For Hg3SO6 (P3_121), runs with r2SCAN+rVV10 in VASP were used to locate the biaxial strain in the (0001) plane that gives a band gap of 0.68 eV ± 0.02 eV. All calculations start from structures previously relaxed with r2SCAN+D3(BJ). The search is restricted to the computed settings, namely -1.2, 0, +1.2 and +2.4 %.

The search begins at +1.2 %, where the result is 0.81 eV. This is above the target. Since one run does not show which direction to take, a second run is made at 0 %, giving 0.94 eV. On a straight line through the last two results, the target lies at approximately +2.4 %. At +2.4 %, the closest available setting, the value is 0.68 eV. The search therefore ends, having required three runs in total.